### Searching crystals that contain mercury for a chosen effective electron mass

We have 11 crystals that contain mercury and want one with an effective electron mass of 0.36 mₑ, give or take 0.02 mₑ. Each candidate gets its own PBE+D3(BJ) calculation in GPAW 26.7.0. The table below shows the minimum direct gap of every candidate, taken from earlier calculations.

```
candidate,structure,minimum direct gap (eV)
CdHgBr4,P-4m2,1.760
Hg2PbSeS2,I-4m2,0.558
MgHgI4,P2_1/m,1.672
HgI2,P4_2/nmc,1.125
Rb2HgF4,I4/mmm,3.501
CdHgI2Br2,P-4m2,1.269
CdHgCl4,P-4m2,1.969
ZnHgS2,P3m1,0.496
CdHgBr2Cl2,P2_1/m,2.175
Cd2Hg2I5Cl3,Pmm2,1.258
TiHgBi2O6,P4mm,2.085
```

Earlier results for crystals that contain mercury show that those with a larger minimum direct gap mostly have a larger effective electron mass as well. This trend guides the choice of candidates. For ZnHgS2, the first candidate, the calculation returns 0.08 mₑ. The result falls short. The next candidate, CdHgCl4, has a larger minimum direct gap of 1.969 eV and yields 0.30 mₑ. Drawing a straight line through the latest two points, we expect the target at a minimum direct gap of about 2.371 eV. CdHgBr2Cl2, with 2.175 eV, is the nearest choice and returns 0.35 mₑ. With that, the search finds its crystal and ends.